# How to pick, from crystals of space group Amm2 that contain molybdenum, a crystal with a chosen formation energy

Here we search 11 crystals of space group Amm2 that contain molybdenum for one with a formation energy of 0.18 eV/atom, with a tolerance of 0.03 eV/atom. Each step is a PET-OMat-S calculation in UPET for a single candidate. From earlier calculations, we already know the mean nearest-neighbour distance of each candidate. They are listed here.

```
candidate  mean nearest-neighbour distance (Å)
Ag5RhMo2                                  2.70
TaReMoP3                                  2.47
Ti2Co3Mo3                                 2.54
Nb2Co3Mo3                                 2.57
TaWMo2N4                                  2.19
VMoSi3Ge                                  2.61
TaWMo2P4                                  2.47
Mo6BC3                                    2.27
WMoSi3Ge                                  2.62
TaW2MoP4                                  2.48
TaW2MoN4                                  2.20
```

Earlier results tell us something helpful about crystals of space group Amm2 that contain molybdenum: those with a larger mean nearest-neighbour distance mostly have a higher formation energy. We let this guide the search. First up is TaWMo2N4, for which we obtain −0.58 eV/atom. We are below the target, so we go to Ti2Co3Mo3, whose mean nearest-neighbour distance of 2.54 Å is larger. This gives 0.09 eV/atom. Since the value falls short, we look for a larger mean nearest-neighbour distance. Nb2Co3Mo3 has 2.57 Å, and its result is 0.18 eV/atom. We are now close enough to the target of 0.18 eV/atom, and this crystal is the one we wanted.